# Screening crystals of space group Pmm2 for a given band gap

The aim is to find, among 14 crystals of space group Pmm2, one with a band gap of 1.392 eV to within 0.100 eV. Each candidate is calculated in turn with PBEsol in ABINIT. Earlier calculations give the mean nearest-neighbour distance of each candidate:

| candidate | mean nearest-neighbour distance (Å) |
|---|---|
| Li2CdSiO4 | 1.8802 |
| Ca2TiSnO6 | 2.0062 |
| BaSrZr2O6 | 2.2020 |
| ScHf2Nb | 3.0095 |
| TiSnPb2O6 | 2.0473 |
| MgPbSeS | 2.5945 |
| Ba2TiSnO6 | 2.1288 |
| Al2AsP | 2.4056 |
| In4SbAsP2 | 2.6084 |
| Sr2TiSnO6 | 2.0882 |
| TaW2MoC4 | 2.1801 |
| GaAlP2 | 2.3635 |
| TaSiSnC | 2.1287 |
| AlGaAsP | 2.3954 |

The choice is guided by earlier results for crystals of space group Pmm2: where the mean nearest-neighbour distance is larger, the band gap is mostly smaller.

Starting with In4SbAsP2, we obtain 0.000 eV.

The result falls short of the target. We move to a smaller mean nearest-neighbour distance and take BaSrZr2O6 (2.2020 Å), which yields 3.259 eV.

A straight line through the last two results puts the target at a mean nearest-neighbour distance of about 2.4348 Å. Of the remaining candidates, Al2AsP comes nearest (2.4056 Å), and it gives 1.262 eV.

Linear estimate from the last two results: a mean nearest-neighbour distance of about 2.3923 Å. The nearest remaining candidate, AlGaAsP at 2.3954 Å, gives 1.132 eV.

With AlGaAsP, the result moved away from the target despite its mean nearest-neighbour distance. The mean nearest-neighbour distance is therefore not all that counts, and we continue. Since the value is below the target, we turn to GaAlP2, with a smaller mean nearest-neighbour distance of 2.3635 Å. It returns 1.437 eV.

This crystal falls within the tolerance and is therefore the match. The search took five runs.